To find a crystal with an elastic constant C12 of 126.08 GPa (within 4.00 GPa) among 11 crystals that contain ruthenium, I ran PBEsol calculations in the unnamed code, one candidate after another. Earlier calculations already give us the formation energy for every candidate, listed here:

| candidate | formation energy (eV/atom) |
|---|---|
| ScTaRu2 (Heusler) | -0.5967 |
| PtRhRu2 (I4/mmm) | 0.0457 |
| RuMoGe (P-6m2) | -0.1916 |
| HfPdRuSi2 (I-4m2) | -0.7551 |
| Ti2CuRu (P4mm) | -0.2016 |
| NiCu2Ru (I4/mmm) | 0.2861 |
| V2Ru3Ge2 (R3m) | -0.3516 |
| TiRu2Ge (P4/mmm) | -0.5798 |
| Sr2LaRuO6 (R-3) | -2.4293 |
| Sr3Zr2RuO9 (P-3m1) | -2.8546 |
| PdRuSi2 (P4/mmm) | -0.4802 |

For crystals that contain ruthenium, previous results suggest that where the formation energy is higher, the elastic constant C12 is mostly higher too. I let that guide the search.

1. Sr2LaRuO6 was calculated first and gave an elastic constant C12 of 109.97 GPa.
2. With the result too low, I turned to ScTaRu2, which has a higher formation energy (-0.5967 eV/atom), and obtained 126.43 GPa.

This crystal fits the target, so no further candidates needed checking.